Finding the share of Ca replaced by Sr that gives CaMg2 (P6_3/mmc) the wanted mean nearest-neighbour distance

The goal is a mean nearest-neighbour distance of 3.2621 Å for CaMg2 (P6_3/mmc), within 0.0060 Å. We vary the share of Ca replaced by Sr and calculate each setting with MACE-MPA-0 in MACE. The workflow accepts only 0, 25, 50, 75 and 100 % as settings, so the answer has to come from this list.

We begin with 75 %, which gives 3.3438 Å. Since the value is too high and one point gives no direction, we add a run at 25 %, which yields 3.2912 Å. The direction is right but the step falls short. A run at 0 % gives 3.2650 Å. This meets the target of 3.2621 Å within the tolerance, which ends the search after three runs.